Using PBEsol in VASP 6.6.1, we searched for the share of Pt replaced by Ni that brings the density of states near the Fermi level of TiPt8 (I4/mmm) to 0.860 states/eV per atom, with a tolerance of 0.004 states/eV per atom. The calculations could only be carried out at 0, 4.17, 6.25 and 12.5 %, so the answer has to be read from these settings.

A first run at 0 % yielded 0.823 states/eV per atom. Since the first result was too low and had come from a setting at the edge of the range, every remaining candidate lay on a single side of it. The search moved to 4.17 %, and this run gave 0.858 states/eV per atom. This lies within the tolerance, so the search ended here after two runs.